Using PBEsol in Quantum ESPRESSO 7.5, we searched for the biaxial strain in the (001) plane at which the mean nearest-neighbour distance of CaTiO3 (Pnma) came to 2.0178 Å, within 0.0009 Å. Because runs were possible at -1, 0, +1 and +2 % only, the search was restricted to this set of settings.

A first run was made at 0 %. It gave 2.0253 Å.

At this point the value was too high. From physics, stretching a crystal usually moves its atoms apart. Following this, -1 % was run next and gave 2.0175 Å.

This was within the tolerance of the target, so the search ended.

By interpolating between the runs, I estimated that exactly 2.0178 Å would be reached at about -0.96 %.